Using PET-OMat-S in UPET, we vary the share of As replaced by P for Al5GaAs6 (Pmm2) until its lattice parameter c comes to 5.688 Å, within 0.010 Å. The set of possible settings is limited to 0, 16.7, 50, 83.3 and 100 %.

We start at 100 % and obtain 5.505 Å.

Since the first run already used a setting at the edge of the range and gave too low a value, only one direction is left. The run with 50 % gives 5.616 Å.

A linear estimate from the last two runs puts the target near 18 %. We run at 16.7 %, the closest setting available, and get 5.692 Å.

That is close enough to the target of 5.688 Å, and the search stops.